Crystals that contain titanium: selection by density of states near the Fermi level

Which of 11 crystals that contain titanium has a density of states near the Fermi level of 0.530 states/eV per atom, within 0.010 states/eV per atom? To answer this, the density of states near the Fermi level is calculated for one candidate at a time with TPSS in Quantum ESPRESSO 7.5. Before these calculations, all structures had been relaxed using PBEsol. The table below gives the mean atomic mass of each candidate, which is available in advance.

<table>
<tr><th>candidate</th><th>mean atomic mass (u)</th></tr>
<tr><td>ScTi3C4 (Cmmm)</td><td>29.58</td></tr>
<tr><td>TiCoRuMo (Pmmm)</td><td>75.95</td></tr>
<tr><td>Ti3VSi4 (Pmmm)</td><td>38.36</td></tr>
<tr><td>Ti3WSi4 (Pmmm)</td><td>54.97</td></tr>
<tr><td>ZrTiMoSi6 (P2)</td><td>44.84</td></tr>
<tr><td>TiN (rock salt)</td><td>30.94</td></tr>
<tr><td>TiNiSi2 (P4/mmm)</td><td>40.68</td></tr>
<tr><td>ZrTi3Si4 (Pmmm)</td><td>43.40</td></tr>
<tr><td>TiSi (rock salt)</td><td>37.98</td></tr>
<tr><td>TiMoC (P3m1)</td><td>51.94</td></tr>
<tr><td>ZrTi2NbN4 (Cmmm)</td><td>41.99</td></tr>
</table>

Among crystals that contain titanium, a higher mean atomic mass has mostly gone with a higher density of states near the Fermi level in earlier results. The choice of candidate follows this. First in line is ZrTiMoSi6. Its calculated density of states near the Fermi level is 0.265 states/eV per atom. This is too low, so a crystal with a higher mean atomic mass comes next: Ti3WSi4, whose mean atomic mass is 54.97 u. It gives 0.532 states/eV per atom. In total two runs were needed to find the crystal that was looked for.